Goal: a minimum direct gap of 3.3 eV, within 0.1 eV, among 12 crystals that contain strontium. Method r2SCAN, program VASP, one crystal per run.

From earlier calculations, formation energy is already available for each candidate:

```
candidate	structure	formation energy (eV/atom)
Ba2SrTi3O9	P4/mmm	-3.465
SrZrO3	P4/mbm	-3.628
SrZr2PbO6	P4/mmm	-3.155
Sr3WO6	R-3	-2.998
Sr3Zr2HfO9	Cmmm	-3.637
BaSrCd4As4	P-3m1	-0.794
SrMg2Sb2	P-3m1	-0.932
SrPt2PbO6	P-6m2	-1.198
BaSrO2	P-6m2	-2.840
SrCaSn2O6	Imm2	-2.500
BaSrHf2O6	Imm2	-3.740
SrBiIO2	Cmcm	-2.087
```

The choice of candidates relies on earlier results for crystals that contain strontium, in which a higher formation energy has mostly come with a smaller minimum direct gap.

First candidate: Sr3Zr2HfO9. Minimum direct gap: 4.3 eV. Too high, so the search moves to a higher formation energy. BaSrO2, with -2.840 eV/atom, gives 3.3 eV. That meets the target of 3.3 eV, so this crystal is the one looked for. Stopped after two runs.